Here we want to know what biaxial strain in the (0001) plane brings the in-plane stress of GaInP2 (P3m1) to −1.4 GPa, within a tolerance of 0.3 GPa. Each step is a calculation with PBEsol using VASP 6.6.1. Keep in mind that runs can only be done at the following settings: -1.6, -0.8, +0.8 and +1.6 %.

As a first run, we take +0.8 %. This gives 1.2 GPa. So far the value is too high. Since more stretching needs more tensile stress, the next setting should lie on the side this points to, so we try −0.8 %. It gives −1.3 GPa. Here the result matches the target of −1.4 GPa within the tolerance, and the search ends.